### Thickness of a film with (10-10) faces and the band gap of BP (wurtzite): locating a target value

Find the thickness of a film with (10-10) faces for which the band gap of BP (wurtzite) equals 0.50 eV, within 0.01 eV. The calculations use PBE and run in GPAW 26.7.0. The runs can be done at 8.3, 11.1, 13.9 and 16.6 Å. No other settings are possible.

Start with 8.3 Å. The calculation returns 0.72 eV.
The first run used a setting at one end of the range, and its value is too high. Only settings on one side remain. The next run uses 13.9 Å. It gives 0.50 eV.
The target of 0.50 eV is reached within the tolerance. The search ends after two runs.